### Search among crystals of space group R-3m for a target minimum direct gap

Calculations with PBE in GPAW are run on 11 crystals of space group R-3m, one after the other, until one has a minimum direct gap of 5.268 eV within 0.100 eV. All structures had first been relaxed using PBEsol. The candidates and their known mean atomic mass are listed here.

| candidate | mean atomic mass (u) |
|---|---|
| RbBiS2 | 90 |
| CaAs2C | 50 |
| MgSiN2 | 20 |
| K4CdP2 | 47 |
| MgZnSe2 | 62 |
| Sr2BBrN2 | 49 |
| MgPbSe2 | 97 |
| TiCdN2 | 47 |
| InCuO2 | 53 |
| CaCN2 | 20 |
| NaLaS2 | 57 |

For crystals of space group R-3m, a higher mean atomic mass mostly goes with a smaller minimum direct gap. The choice of candidate follows this.

1. We start with NaLaS2, which gives 2.969 eV.
2. To bring the value up, a crystal with a lower mean atomic mass is chosen. This is MgSiN2 (20 u), which gives 5.218 eV.

This crystal matches the target. No further candidates are needed.